The task is to find a crystal among 15 films with (100) faces whose minimum direct gap is 1.1 eV. A deviation of 0.1 eV is allowed. We calculate one candidate after another with PBEsol in VASP 6.6.1.

For each candidate, the mean nearest-neighbour distance is already known from previous calculations. The table collects them.

```
candidate,crystal structure,film,mean nearest-neighbour distance (Å)
Ga2AsN(100),Pmn2_1,7.1 Å,2.04
CsRbSe(100),P4/nmm,11.5 Å,3.43
Y2Si3N4O3(100),P-42_1m,3.8 Å,1.78
BaSrHfTiO6(100),I-4,8.5 Å,2.05
Cd5TeSe2S2(100),Imm2,4.3 Å,2.52
Zn5Se4S(100),I-4m2,5.9 Å,2.36
AlIn2Sb3(100),I-4m2,4.5 Å,2.71
HfTiO4(100),C2,4.9 Å,1.86
CdCu2GeSe4(100),I-42m,5.7 Å,2.33
LaCuTeO(100),P4/nmm,10.3 Å,2.42
HfO2(100),P4_2/nmc,10.7 Å,2.02
In3As2N(100),Imm2,8.1 Å,2.29
BaSrO4(100),Pmn2_1,10.1 Å,1.85
In5Sb2As3(100),I-4m2,8.9 Å,2.68
Ag2Se(100),Cmcm,9.2 Å,2.53
```

We know something about films with (100) faces from earlier results. When their mean nearest-neighbour distance rises, their minimum direct gap mostly falls. So a candidate with a larger mean nearest-neighbour distance likely has a smaller minimum direct gap.

1. We start with BaSrHfTiO6(100). The result is 2.9 eV.
2. This is too high. So we pick a crystal with a larger mean nearest-neighbour distance: AlIn2Sb3(100), with 2.71 Å. It gives 1.0 eV.

The result is close enough to the target. This crystal is the answer.